## Searching crystals that contain rubidium for a wanted minimum direct gap

Sought is a crystal among 12 crystals that contain rubidium whose minimum direct gap lies within 0.20 eV of 1.06 eV. Calculations use r2SCAN in VASP 6.6.1, one candidate after another. Given data: the formation energy of every candidate, taken from earlier calculations.

\begin{tabular}{lr}
\hline
candidate & formation energy (eV/atom) \\
\hline
RbKInAgCl6 (F-43m) & -1.6000 \\
RbClO3 (R3m) & -0.8386 \\
Rb4ZnAsP (R3m) & -0.5325 \\
RbYBr2Cl2 (R3m) & -2.3032 \\
CsRbAl2Cl6 (F-43m) & -1.7089 \\
Rb2KAsF6 (Fm-3m) & -2.6872 \\
RbKS3 (Cmc2\_1) & -0.9774 \\
RbAlF4 (P4/mbm) & -3.6787 \\
RbNaH2 (P4/mmm) & -0.1620 \\
CsRb2ScF6 (I4/m) & -3.5327 \\
RbK2Cl3 (Immm) & -2.2153 \\
RbKSe3 (Cmc2\_1) & -0.9593 \\
\hline
\end{tabular}

Guide for the choice: in earlier results for crystals that contain rubidium, the minimum direct gap is mostly smaller where the formation energy is higher. Candidate one, RbK2Cl3, has a minimum direct gap of 5.71 eV. To bring the value down, Rb4ZnAsP is taken next, since its formation energy is higher (−0.5325 eV/atom). The result is 1.16 eV. Since this result meets the target within the tolerance, this crystal is the answer.